The aim is a density of 3.47 g/cm³ for Al12SbAs9P2 (Pm), within 0.01 g/cm³. The biaxial strain in the (010) plane required is searched for with CHGNet 0.3.0 in the chgnet package. Calculations are available for -1.2, 0, +1.2 and +2.4 % only.

A first run at 0 % gives 3.50 g/cm³. So far the value is too high. +2.4 % is tried next, since stretching a crystal usually lowers its density. It gives 3.44 g/cm³. From the last two runs, a straight line suggests about +1.2 %. The closest setting available is +1.2 %, which yields 3.47 g/cm³. This result lies within the tolerance, so no further runs are made.